**Searching crystals of space group P-3m1 for a given effective hole mass**

This section searches 11 crystals of space group P-3m1 for an effective hole mass of 0.6 mₑ, with a tolerance of 0.1 mₑ. We compute the effective hole mass of one candidate after another with WC in FLEUR MaX-R8.1. A relaxation with r2SCAN precedes these calculations and fixes the crystal structures. Previous calculations provide the band gap of all candidates, and the following table summarizes them.

```
candidate  band gap (eV)
BeAl2C2              1.0
LaLuAl2O6            3.2
CaMg2Sb2             0.8
MgZnO2               1.9
K3I2Cl               3.8
CaMg2Bi2             0.5
MgAl2C2              1.7
Zr2As2S              0.4
LaAl2BiO6            2.1
Sr2CaSe3             2.1
Sr2CaTe3             1.6
```

Earlier results for crystals of space group P-3m1 show that those with a larger band gap mostly have a larger effective hole mass. This guides the choice of candidates. For Zr2As2S, our first candidate, the calculation yields 0.3 mₑ. Too low a value calls for a larger band gap. With 1.0 eV, BeAl2C2 fits, and its calculation yields 0.5 mₑ. Here the result agrees with the target of 0.6 mₑ, which identifies this crystal as the one sought.